### Finding the strain along [001] under uniaxial stress that gives PtSnS4 (C2/m) its target volume per atom

This memo tracks a search: for PtSnS4 (C2/m), what strain along [001] under uniaxial stress brings the volume per atom to 20.761 Å³ within 0.010 Å³? Each run uses PBE+D3(BJ) in VASP. Keep in mind that the calculations can only be done at -1.5, 0, +1.5 and +3 %.

Starting point: 0 %, which gives 20.846 Å³. So far the result is too high. We know that stretching a crystal usually gives it more volume, so that points to -1.5 % as the next setting. It gives 20.763 Å³. Good enough: it is inside the tolerance band around 20.761 Å³, so no further runs are needed.